Find the strain along [001] under uniaxial stress that brings the volume per atom of W2MoO9 (Cmmm) to 14.405 Å³ within 0.030 Å³. Calculations use PBE in Quantum ESPRESSO 7.5. We may carry out runs at -1.5, 0, +1.5 and +3 % and at no intermediate or additional settings.

Run 1 at 0 %: 14.025 Å³.

The value so far is too low. Since stretching a crystal usually gives it more volume, the next setting to try is +3 %, which gives 14.389 Å³. That is close enough to the target, so we stop here.